The aim is the biaxial strain in the (0001) plane giving Zn2HgS3 (P3m1) a density of 5.51 g/cm³, within 0.01 g/cm³, found by PET-MAD-S 1.6 calculations in UPET 0.3.1. Values exist only at -1, -0.5, 0, +0.5 and +1 %, with no intermediate settings.

At −1 % the result is 5.55 g/cm³. The result is too high, and because stretching a crystal usually lowers its density, the correction points toward 0 %. The run there gives 5.48 g/cm³.

A linear estimate places the target at about −0.43 %. The run at the nearest setting, −0.5 %, yields 5.51 g/cm³. As this lies within the tolerance, no further runs are needed. The search took three runs.